We want to find the pressure at which SrSn2PbO6 (P-6m2) has a band gap of 2.537 eV, to within 0.007 eV. The calculations use PBEsol in VASP. Keep in mind that the runs are limited to 0, 1.5, 3 and 6 GPa.

At 0 GPa, the first result is 2.462 eV. We started at the edge of the range and landed too low. From here the search can only go one way, so we try 1.5 GPa. This gives 2.501 eV. A linear estimate from the last two points puts the target near 2.9 GPa, so we run at 3 GPa, the closest setting, and get 2.537 eV. This is within tolerance: 2.537 eV at 3 GPa, found in three runs.

The following table gathers the runs discussed above and keeps the order in which they were run.

```
pressure (GPa)  band gap (eV)
0                       2.462
1.5                     2.501
3                       2.537
```